**Finding the share of As replaced by Si that gives GaAlAs2 (Cm) a chosen lattice parameter b**

The task here is to find the share of As replaced by Si that brings the lattice parameter b of GaAlAs2 (Cm) to 4.0597 Å, with a tolerance of 0.0009 Å. The answer comes from calculations with PET-OMat-S using UPET 0.3.1. Calculations are available only at the following settings: 0, 5.56, 8.33 and 16.67 %.

We start at 8.33 % and obtain 4.0573 Å.

This lies below the target. To learn which way the value moves, we add a run at 0 %, and it gives 4.0633 Å.

A straight line through the last two runs reaches the target at about 5.0 %. The nearest available setting is 5.56 %, which gives 4.0595 Å.

The search therefore ends after three runs, since the result is within the tolerance.

The following table gathers every run from this section, in the order in which it was performed.

```
share replaced (%)   b (Å)
8.33                4.0573
0                   4.0633
5.56                4.0595
```